The question is which share of Zn replaced by Cu brings the formation energy of Zn4SiSn3P8 (C2) to −0.249 eV/atom, within 0.010 eV/atom. It is answered with PET-MAD-S 1.6 in UPET 0.3.1. Values are available at 0, 25, 50, 75 and 100 %. Other settings have no entries.

The first run, at 100 %, gives −0.055 eV/atom. The first result, from an end setting, was too high. Settings on one side are all that is left. We try 50 % next. The result is −0.169 eV/atom. The last two runs give a linear estimate of about 15 %. The next run is at 25 %, the nearest available setting. It gives −0.243 eV/atom. The target is met within the tolerance. The search ends after three runs.

Below is the full list of runs, in the order they were made.

| share replaced (%) | formation energy (eV/atom) |
|---|---|
| 100 | −0.055 |
| 50 | −0.169 |
| 25 | −0.243 |